Using GPAW at the PBEsol level, we search for the pressure at which MgZn3S4 (Pm-3m) attains a lattice parameter a of 4.942 Å, to within 0.007 Å. No settings other than 0, 2.5, 5, 7.5 and 10 GPa were included in the calculations.

Starting at 0 GPa, we obtain 5.059 Å.

The present value is too high. Because pressure usually shortens the lattice parameters, the appropriate next setting is 2.5 GPa, and this yields 5.017 Å.

The last two runs, joined by a straight line, indicate a setting of about 7.0 GPa. The nearest available choice is 7.5 GPa, returning 4.945 Å.

The target is reproduced within the tolerance, and the search terminates at this point.